### Search for the strain along [100] under uniaxial stress at which Ga5InN6 (Cm) reaches a set volume per atom

The question is at which strain along [100] under uniaxial stress the volume per atom of Ga5InN6 (Cm) reaches 12.35 Å³, within 0.01 Å³. I answer it with MACE-MPA-0 calculations in MACE 0.3.16. My calculations are restricted to the settings 0, +1, +2 and +3 %, so I cannot evaluate any value in between.

At 0 %, the first calculation yields 12.29 Å³.

The result so far is too low. Since stretching a crystal usually gives it more volume, I move to +1 %, which gives 12.35 Å³.

This is within the tolerance, so I stop here.